Locating the share of La replaced by Y that yields a desired density for La3AlO6 (Cmc2_1)

Using VASP 6.6.1 with r2SCAN, we search for the share of La replaced by Y that brings the density of La3AlO6 (Cmc2_1) to 5.280 g/cm³ within 0.040 g/cm³. Only the settings 0, 33.3, 66.7, 83.3 and 100 % are admissible for the calculations.

Starting from 83.3 %, the calculation gives 5.122 g/cm³. With the result below the target and only one point available, a run at 66.7 % tests the direction. It returns 5.280 g/cm³. The search is complete after two runs, since this value matches the target within the tolerance.